The aim here is to find the biaxial strain in the (001) plane at which the minimum direct gap of SiO2 (rutile) reaches 4.8 eV, within 0.1 eV. The calculations use PBE in FLEUR MaX-R8.1. Only the settings -1.5, 0, +1.5 and +3 % were available for the calculations.

The search begins at 0 %, with a result of 5.0 eV. The value is above the target. With only one run we cannot tell which direction helps, so we try −1.5 % as well, which gives 5.3 eV. A straight line through the last two runs reaches the target at about +1.0 %. The nearest available setting is +1.5 %, which gives 4.8 eV. That is close enough to the target of 4.8 eV, and the search stops after three runs.